### Biaxial strain in the (001) plane as a control on the volume per atom of WMoO6 (Amm2)

We search for the biaxial strain in the (001) plane that brings the volume per atom of WMoO6 (Amm2) to 14.776 Å³, with a tolerance of 0.030 Å³. Each run uses PBE in Quantum ESPRESSO 7.5. Only the settings -2, -1, 0, +1 and +2 % are available for runs.

A first run at +1 % returns 14.608 Å³. So far the result is too low. We know that stretching a crystal usually gives it more volume. This points to +2 % as the next setting, which gives 14.769 Å³. With 14.769 Å³ at +2 %, the target of 14.776 Å³ is met after two runs.